Reaching a chosen band gap in BP (zinc blende) by adjusting strain along [110] under uniaxial stress

At which strain along [110] under uniaxial stress does the band gap of BP (zinc blende) reach 1.857 eV, within 0.009 eV? To answer this, calculations with G0W0@PBE in VASP are run at several settings. The structures used here were not relaxed with the same method but had been relaxed beforehand with PBEsol. Runs can be made at -1.5, -1, -0.5 and 0 %, but not at values in between or beyond these.

A first calculation at 0 % returns 1.922 eV.

With the first setting at the end of the range giving a value that is too high, there is only one direction left in which to look. The search therefore continues with -1 %, which yields 1.802 eV.

If the last two results are joined by a straight line, the target falls at about -0.54 %. The closest setting on offer is -0.5 %, which gives 1.863 eV.

With this result inside the tolerance, the search stops, having taken three runs in total.